The aim is to find the pressure at which TaN (rock salt) has a density of 15.467 g/cm³ to within 0.020 g/cm³, using OFR2 in VASP. Only 0, 2.5, 5 and 7.5 GPa can be used as settings for the runs.

At 7.5 GPa the result is 15.579 g/cm³. At this stage the value is too high. Given that pressure raises the density, the next setting is 2.5 GPa, at 15.372 g/cm³. A straight line through the last two runs reaches the target at about 4.8 GPa. The nearest available setting is 5 GPa, which gives 15.476 g/cm³. That is within the tolerance of the target, so the search stops here.